At which biaxial strain in the (111) plane does the strain normal to the plane of Si7C (P-43m) reach 0.73 %? A deviation of 0.08 % is allowed. The runs use PET-OMat-S in UPET. The settings at which a calculation may be performed are restricted to -1.6, -0.8, +0.8 and +1.6 %.

The first result is 0.36 %. It comes from the run at −0.8 %.

So far the result was too low. It is known that a crystal that is stretched in a plane usually gets thinner across it. That pointed to −1.6 % as the next setting. The run gave 0.77 %.

The target is 0.73 %, and this is within the tolerance. We stop here.

The runs can be interpolated. They place the exact value of 0.73 % near −1.522 %.